We want to find the biaxial strain in the (001) plane that brings the mean nearest-neighbour distance of Pb3C (P-4m2) to 2.5368 Å, give or take 0.0005 Å, using PBEsol in VASP. Runs can be done at 0, +1, +2 and +3 %, but not at any setting in between or beyond.

Our starting point is +3 %, which gives 2.5464 Å. The value we have is too high, and we know that stretching a crystal usually moves its atoms apart. That points us to +1 %. This run gives 2.5406 Å.

A straight line through the last two runs reaches the target at about -0.3 %. The nearest available setting is 0 %, which gives 2.5370 Å. That falls close enough to 2.5368 Å, and the search is done.